The task is to find the strain along [0001] under uniaxial stress at which the band gap of AlAgO2 (R-3m) reaches 1.686 eV, to within 0.020 eV. Calculations with PBE+D3 in Quantum ESPRESSO are used to answer it. Structural relaxation was carried out separately, with PBEsol, prior to these calculations. Calculations can only be run at the following settings: -3.6, -2.4, -1.2 and 0 %.

The first run, at -2.4 %, gives 1.810 eV. This is too high, and a single run does not show which way to go, so a second run was made at -1.2 %. It gives 1.694 eV. The result is within tolerance of the target of 1.686 eV, and the search closes here.